Among 14 crystals that contain tellurium, which one has a minimum direct gap of 0.96 eV to within 0.07 eV? I find out by calculating candidates one by one with PBEsol, in GPAW 26.7.0. For each candidate, the table gives its formation energy from earlier calculations.

| candidate | formation energy (eV/atom) |
|---|---|
| Zn5Te4Se (I-4) | −0.45 |
| Cs2TeI3Br3 (R3m) | −1.15 |
| ScAlCdTe2S2 (C2) | −0.84 |
| KAlTe2 (I4/mcm) | −0.76 |
| Na2Li2TeSe (R3m) | −0.99 |
| Ga2GeTe (I-42d) | −0.16 |
| PbTe (rock salt) | −0.37 |
| NaY3TeSeS3 (P-6) | −1.35 |
| Mg2Hg2TeSe3 (Pm) | −0.66 |
| Pb3Te2Se (I4/mmm) | −0.40 |
| WTeO6 (P4/mmm) | −1.49 |
| K3NaTe2O6 (P-3) | −1.54 |
| MgZn4CdTe6 (C2) | −0.46 |
| Na2HgSiTeSe3 (Cm) | −0.58 |

I choose candidates with the help of earlier results for crystals that contain tellurium: in these, the formation energy and the minimum direct gap mostly move in opposite directions, so a higher formation energy points to a smaller minimum direct gap. The first candidate is NaY3TeSeS3, and its minimum direct gap comes out as 1.34 eV. Too high. I therefore pick Cs2TeI3Br3, whose formation energy is higher at −1.15 eV/atom, and obtain 1.77 eV. With Cs2TeI3Br3 the value moved the wrong way, which shows that formation energy is not the only factor. I carry on. To bring the value down I take ScAlCdTe2S2, whose formation energy of −0.84 eV/atom is higher. It yields 1.86 eV. Contrary to the rule of thumb, ScAlCdTe2S2 lands further from the target. The formation energy evidently does not decide everything, and the search goes on. To bring the value down I take Pb3Te2Se, whose formation energy of −0.40 eV/atom is higher. It yields 0.26 eV. On a straight line through the last two results the target lies at a formation energy of about −0.59 eV/atom, so I go to Na2HgSiTeSe3, which comes nearest among the rest at −0.58 eV/atom. It yields 0.95 eV. The search is complete after five runs, since this is the crystal sought.